Target: a mean nearest-neighbour distance of 2.482 Å for HfTi7Si8 (Pm), within 0.001 Å. Calculations with PBEsol in the unnamed plane-wave code search over strain along [010] under uniaxial stress. Only the settings -1, -0.5, 0, +0.5 and +1 % are available for runs.

The search starts at 0 % and gets 2.479 Å. So far the result is too low, and stretching a crystal usually moves its atoms apart. The search therefore moves to +1 %: 2.486 Å. A straight line through the last two runs reaches the target at about +0.43 %. The nearest available setting, +0.5 %, gives 2.482 Å. The result lies within tolerance, and the search is complete after three runs.